Calculations with rev-vdW-DF2 in CP2K are used to find the strain along [001] under uniaxial stress for which Zn3Te2Se (I-4m2) attains a band gap of 0.996 eV, to within 0.006 eV. Prior to these calculations, the structures were relaxed with PBEsol. The settings considered here are restricted to -1.2, 0, +1.2 and +2.4 %.

The first run, at -1.2 %, yields 1.031 eV. The first calculation used the setting at one end of the range and gave a value above the target. The search was accordingly restricted to the remaining side, where +1.2 % yielded 0.951 eV. A straight line through the last two runs reaches the target at about -0.2 %. The nearest available setting, 0 %, gives 0.992 eV. The target is thus reached within the tolerance, and the search was completed after three runs.

The calculations are summarised below in the order of their execution.

```
strain (%)	band gap (eV)
-1.2	1.031
1.2	0.951
0	0.992
```